# Screening crystals of space group Cmmm for a target mean nearest-neighbour distance

Using UPET 0.3.1 with PET-OMat-S, we screen 13 crystals of space group Cmmm one by one for a mean nearest-neighbour distance of 2.0032 Å within 0.0300 Å. Already known for all candidates is the mean atomic mass, shown below.

```
candidate,mean atomic mass (u)
ZrHfTi2N4,52.68
RuSnS4,58.00
VCrS4,38.53
Mn3Co2PtGe6,76.13
LiY2MgNi,53.55
ZrSnSe4,87.64
CoNi9Pt2,81.44
Nb8C5N,58.38
ZrHf2TiO8,52.01
Ni9PdPt2,85.40
ZrHf2NbN4,74.64
NaMnF4,25.65
TaMn3Zn4,75.91
```

Earlier results for crystals of space group Cmmm show that a higher mean atomic mass mostly goes with a larger mean nearest-neighbour distance, which guides the choice.

The first candidate, VCrS4, gives 2.3181 Å. Since the value lies above the target, we turn to NaMnF4, whose mean atomic mass is lower at 25.65 u. It gives 1.9898 Å. With this result, the crystal matching 2.0032 Å is found.